## Selection among crystals of space group Cm by band gap

The aim is to identify which of 8 crystals of space group Cm has a band gap of 0.148 eV, within 0.020 eV. The band gap is calculated for one candidate at a time, using revPBE+D3(BJ) in CP2K. Prior to these calculations, all structures were relaxed with PBE+D3(BJ).

Each candidate is listed below together with its mean atomic mass, which is already known.

| candidate | mean atomic mass (u) |
|---|---|
| Bi3SbTe6 | 151 |
| BiSbTe3 | 143 |
| GaIn3Se4 | 91 |
| In2TeSe | 109 |
| Ga3In3Te2Se4 | 94 |
| In6Se5S | 93 |
| BiSb3Te6 | 134 |
| BiSb3Te4S2 | 115 |

Earlier results for crystals of space group Cm show that those with a higher mean atomic mass mostly have a smaller band gap. This relation is used to guide the choice of candidates. The first calculation is carried out for In6Se5S and yields a band gap of 0.425 eV. This is too high, so a crystal with a higher mean atomic mass is chosen next: BiSb3Te6, with a mean atomic mass of 134 u. It gives 0.000 eV. A linear estimate from the two most recent results puts the target near a mean atomic mass of 120 u. The nearest remaining candidate is BiSb3Te4S2 (115 u), which yields 0.150 eV. The value agrees with the target of 0.148 eV within the tolerance, so this crystal is the one being looked for.